We look for a crystal with an isotopically pure lattice thermal conductivity at 300 K of 26.9 W/(m K), give or take 0.7 W/(m K), among 8 crystals with the rock-salt structure. The calculations use PET-OMAD-S+D3(BJ) in UPET and are done for one candidate at a time. We already know the mean atomic mass of all candidates:

```
candidate,mean atomic mass (u)
SrO,51.81
NaCl,29.22
BaTe,132.47
ZnO,40.69
MgS,28.18
MgSe,51.64
SrS,59.84
MgO,20.15
```

For crystals with the rock-salt structure, earlier results suggest that the isotopically pure lattice thermal conductivity at 300 K tends to be lower when the mean atomic mass is higher. We let this guide the search.

Our first choice is ZnO, which gives 9.9 W/(m K).

This is too low, so we turn to a crystal with a lower mean atomic mass: MgO, with 20.15 u. It gives 72.2 W/(m K).

The linear estimate from the last two results is a mean atomic mass of about 35.09 u. We take NaCl, whose mean atomic mass of 29.22 u is nearest, and obtain 7.4 W/(m K).

From a straight line through the last two results we estimate a mean atomic mass of 26.49 u. The nearest candidate left is MgS, with 28.18 u, giving 26.8 W/(m K).

That matches the target of 26.9 W/(m K), and the search is complete.